The task is to find, among 9 crystals of space group Pm-3m that contain fluorine, a crystal whose lattice parameter a is 5.0578 Å. A deviation of 0.0200 Å is allowed. The calculations use PET-OMat-S in UPET, one crystal after another.

The table lists the known mean atomic mass of each candidate.

```
candidate  mean atomic mass (u)
CaCd3F8                    44.1
Ca3CdF8                    32.1
K3SeF                      43.1
K3SF                       33.7
Na4H3F                     14.2
Na4Cl3F                    27.2
SrCd3F8                    48.1
K3TeF                      52.8
Na4ClF3                    23.1
```

Among crystals of space group Pm-3m that contain fluorine, a higher mean atomic mass mostly goes with a larger lattice parameter a. This is known from earlier results, and it guides our choice.

1. First we calculate Na4Cl3F. This gives 5.5220 Å.
2. This is too high. So we pick a crystal with a lower mean atomic mass: Na4H3F, with 14.2 u. It gives 4.7873 Å.
3. A straight line through the last two results puts the target at a mean atomic mass of about 19.0 u. Of the crystals left, Na4ClF3 comes nearest, with 23.1 u. It gives 5.0469 Å.

This is the crystal sought. We found it after three runs.